At which pressure does the mean nearest-neighbour distance of TiH2 (fluorite) come to 1.9015 Å, to within 0.0020 Å? Calculations with PBE in VASP 6.6.1 are used to answer this. Calculations are available only at the following settings: 0, 3, 6 and 9 GPa.

A first calculation at 6 GPa returns 1.8899 Å. So far the result is too low. It is known that pressure usually brings the atoms closer together. The search therefore moves to 0 GPa, which yields 1.9149 Å. From the last two runs, a linear estimate puts the target at about 3.2 GPa. Of the settings available, 3 GPa lies closest, and there the result is 1.9019 Å. This lies within the tolerance around the target of 1.9015 Å, and the search ends after three runs.